**Finding the right pressure for a chosen lattice parameter b in BaGa2As2 (P2_1/c)**

For BaGa2As2 (P2_1/c), the aim is a lattice parameter b of 9.701 Å, within 0.020 Å. The question is what pressure gets there, and PET-OMAD-S calculations in UPET 0.3.1 answer it. Here the choice is restricted: a run can be set up at 0, 1.5, 3 and 4.5 GPa, but nowhere else.

The search opens at 3 GPa, with a result of 9.518 Å. It is well established that pressure usually shortens the lattice parameters. Given that the current value is too low, 1.5 GPa is the natural next choice, and it yields 9.692 Å. With that, the target of 9.701 Å is met within the tolerance after two runs.